This entry follows a search through 9 crystals that contain iodine for a band gap of 1.1 eV, within 0.1 eV. Each candidate is calculated in turn with rSCAN, using GPAW 26.7.0. All geometries were relaxed with r2SCAN+D3(BJ) first, and the values here were calculated on those. For each candidate, the mean atomic mass is already available:

```
candidate    structure  mean atomic mass (u)
HgI          CsCl type                163.75
AsI3              P6_3                113.91
HgI           wurtzite                163.75
HgI          rock salt                163.75
SbI3              P6_3                125.62
HgI             I4/mmm                163.75
TeI2            rutile                127.13
HgI        zinc blende                163.75
PI3               P6_3                102.92
```

Earlier results for crystals that contain iodine show that those with a higher mean atomic mass mostly have a smaller band gap. This helps decide which candidate to try next.

Starting with AsI3, we get 2.2 eV. Since that is too high, we pick HgI (CsCl type), whose mean atomic mass is higher at 163.75 u. Its result is 0.0 eV. Too low. We move to a lower mean atomic mass and try TeI2 (127.13 u), which gives 0.9 eV. Going by a linear estimate through the last two results, the target needs a mean atomic mass of about 118.99 u. Next is SbI3, closest at 125.62 u, which gives 1.9 eV. We stopped here without finding a suitable crystal. Judging by the data collected and the rule that guided the choices, a mean atomic mass from 125.62 u to 127.13 u is what's needed. None of the candidates not yet computed sits in that window. The best we got was 0.9 eV, for TeI2.